The question is which biaxial strain in the (001) plane gives SrH2 (Pnma) a mean nearest-neighbour distance of 2.467 Å, with a tolerance of 0.001 Å. SevenNet-0 calculations in SevenNet 0.13.0 settle it. Only the settings -3.6, -2.4, -1.2 and 0 % are available for calculation, and no values in between can be run.

First, -2.4 %: the run gives 2.464 Å. It is known that stretching a crystal usually moves its atoms apart. Because the current value is too low, the next run used 0 % and obtained 2.471 Å. A linear estimate puts the target at roughly -1.4 %, so the next run is at -1.2 %, the closest setting. It gives 2.467 Å. That result is within the tolerance, and the search stops after three runs.

The following table gathers these runs in the order in which they were made.

| strain (%) | mean nearest-neighbour distance (Å) |
|---|---|
| -2.4 | 2.464 |
| 0 | 2.471 |
| -1.2 | 2.467 |